Calculations with PBEsol in VASP 6.6.1 are used to find the biaxial strain in the (001) plane at which the volume per atom of Al4NiCu2Pt (Pmmm) equals 13.049 Å³ to within 0.010 Å³. The search is confined to -2, -1, 0, +1 and +2 %, since runs are possible at these settings only.

The first run, at −1 %, gives 12.924 Å³. Status: the value is too low. It is known that stretching a crystal usually gives it more volume. Setting +1 % lies on the side this indicates, and its result is 13.054 Å³. That meets the target of 13.049 Å³ within the set tolerance, so no further runs are needed.